# Finding a target maximum zone-centre phonon frequency without LO shift among crystals of three elements

Sought here is a crystal among 12 crystals of three elements with a maximum zone-centre phonon frequency without LO shift of 723 cm⁻¹, within 20 cm⁻¹. Values come from r2SCAN in the unnamed plane-wave code, one candidate at a time.

Known values of the mean nearest-neighbour distance, from earlier calculations, for each candidate:

| candidate | mean nearest-neighbour distance (Å) |
|---|---|
| Ga2InAs3 (P3m1) | 2.48 |
| ScAl3C3 (P-6m2) | 2.01 |
| LiGaTe2 (R3m) | 2.60 |
| Ga4SbP3 (Cm) | 2.39 |
| GeSnSe4 (I-4) | 2.40 |
| TaNO (P2_1/c) | 2.02 |
| CoPd3Si8 (Pm-3m) | 2.37 |
| WMoO6 (P4/n) | 1.80 |
| LiTa2Mo (Heusler) | 2.76 |
| Al2NiRu (P4/mmm) | 2.54 |
| AlIn4N5 (R3m) | 2.07 |
| Cd8Se3S5 (P3m1) | 2.57 |

Among crystals of three elements, earlier results show that a larger mean nearest-neighbour distance mostly goes with a lower maximum zone-centre phonon frequency without LO shift, and the choice follows this.

For Ga4SbP3, the first candidate, the maximum zone-centre phonon frequency without LO shift is 376 cm⁻¹. Below target, so the search moves to a smaller mean nearest-neighbour distance: ScAl3C3 at 2.01 Å gives 727 cm⁻¹. This crystal is the one sought, matching 723 cm⁻¹. The search ends after two runs.